# Finding the biaxial strain in the (11-20) plane that gives NaRhO2 (R-3m) a wanted mean nearest-neighbour distance

At which biaxial strain in the (11-20) plane does the mean nearest-neighbour distance of NaRhO2 (R-3m) reach 2.1396 Å, within 0.0007 Å? This is answered with PBEsol calculations in VASP 6.6.1. The calculations are limited to 0, +1, +2 and +3 %, and no other settings are possible.

A first calculation at 0 % gives 2.1377 Å. The value so far is too low. Since stretching a crystal usually moves its atoms apart, the next setting should lie on the side that corrects this, so the next run uses +2 %. It gives 2.1451 Å. Between 0 % and +2 % the value passes the target, so the next setting is +1 %. The result is 2.1413 Å. The search ends without a match. The target 2.1396 Å lies between the results for 0 % and +1 %, which are neighbouring settings, but neither result is within the tolerance. The closer one is +1 %, with 2.1413 Å. A straight line between the two results reaches the target at about +0.5 %.